Pressure as a control on the minimum direct gap of SrSnO3 (Imma)

We search for the pressure that brings the minimum direct gap of SrSnO3 (Imma) to 2.66 eV, with a tolerance of 0.03 eV. Each run uses r2SCAN in VASP 6.6.1. The choice of settings is limited to 0, 2.5, 5, 7.5 and 10 GPa.

A first run at 2.5 GPa returns 2.73 eV. Since the value is too high and the direction is unknown, we try 0 GPa. This gives 2.57 eV. No available setting meets the target of 2.66 eV. It lies between the results for the neighbouring settings 0 GPa and 2.5 GPa, but both miss the tolerance. The best of the two is 2.5 GPa, which gives 2.73 eV. Linear interpolation places the target near 1.4 GPa.